**Finding a crystal with a given bulk modulus among crystals that contain hafnium**

I wanted to find which of 11 crystals that contain hafnium has a bulk modulus of 140.37 GPa, within 5.00 GPa, calculating the bulk modulus for one candidate at a time with r2SCAN in the unnamed code. The table below gives the mean nearest-neighbour distance of each candidate, taken from earlier calculations.

```
candidate     structure  mean nearest-neighbour distance (Å)
HfNbV2N4          P-6m2                               2.1194
HfSO              P2_13                               2.2399
ZrHfCO           P4/mmm                               2.2925
HfTiAsC          P4/mmm                               2.4016
Hf2PC             P-3m1                               2.4115
HfTiSi4            F222                               2.5796
HfZn3             Fm-3m                               2.7325
HfZn2       cubic Laves                               2.7225
Hf2GeSnO8          Immm                               1.9688
BaSrHfSnO6       P4/nmm                               2.2221
HfTi2C3           P-3m1                               2.2076
```

Earlier results for crystals that contain hafnium link the two properties: a larger mean nearest-neighbour distance mostly means a lower bulk modulus. I pick the candidate accordingly.

I started with HfTi2C3 and obtained 252.70 GPa.

To bring the value down, I picked HfZn2, with a larger mean nearest-neighbour distance (2.7225 Å), and got 122.44 GPa.

The two latest results, joined by a straight line, point to a mean nearest-neighbour distance of roughly 2.6516 Å. I chose HfTiSi4, whose mean nearest-neighbour distance of 2.5796 Å is closest, and got 142.74 GPa.

This is the crystal the search was meant to find, and no further candidates need checking.